Finding a target formation energy among crystals that contain zirconium

Among 12 crystals that contain zirconium, which one has a formation energy of -2.670 eV/atom to within 0.080 eV/atom? We calculate the formation energy with PBEsol in VASP, taking one candidate at a time.

We begin from the mean nearest-neighbour distance of the candidates, taken from earlier calculations and given in the table that follows.

| candidate | structure | mean nearest-neighbour distance (Å) |
|---|---|---|
| ZrHf3Se8 | P-42m | 2.640 |
| ZrW3Si4 | Cmc2_1 | 2.514 |
| Zr3HfSe8 | P-4m2 | 2.668 |
| ZrGe2SnO8 | Pmm2 | 1.933 |
| ZrHfNbMoO8 | P2 | 2.015 |
| ZrNb4AlN6 | P3m1 | 2.151 |
| ZrHf2GeO8 | P2 | 1.972 |
| Zr2HfNb2N5 | R3m | 2.221 |
| Zr6As5C | C2/m | 2.484 |
| ScZr2AuO6 | I-42m | 2.147 |
| ZrHfTi2O8 | Pmmm | 1.984 |
| ZrHf5N2 | C2 | 2.218 |

The search is guided by a trend seen in earlier results for crystals that contain zirconium, namely that those with a larger mean nearest-neighbour distance mostly also have a higher formation energy. We begin with Zr6As5C, whose formation energy comes out at -1.109 eV/atom. The result lies above the target, and we therefore turn to a crystal with a smaller mean nearest-neighbour distance: ZrHfNbMoO8, whose mean nearest-neighbour distance is 2.015 Å. It gives -2.842 eV/atom. To raise the value, the next candidate is ScZr2AuO6, with a larger mean nearest-neighbour distance, namely 2.147 Å. Its result is -2.668 eV/atom. The result agrees with the target within the tolerance, so the search ends with this crystal.